Search over biaxial strain in the (001) plane for a wanted volume per atom in LiAg2 (cubic Laves)

For LiAg2 (cubic Laves), find the biaxial strain in the (001) plane that gives a volume per atom of 19.510 Å³, within 0.030 Å³. Method PBE, program VASP 6.6.1. Settings other than -2, -1, 0, +1 and +2 % cannot be run.

Beginning at 0 %: 19.822 Å³. The result so far is too high, and stretching a crystal usually gives it more volume. -1 % is therefore next and gives 19.666 Å³. The last two points, joined by a straight line, give about -2.0 %. Closest available is -2 %, giving 19.494 Å³. That meets the target of 19.510 Å³ within tolerance after three runs. Search complete.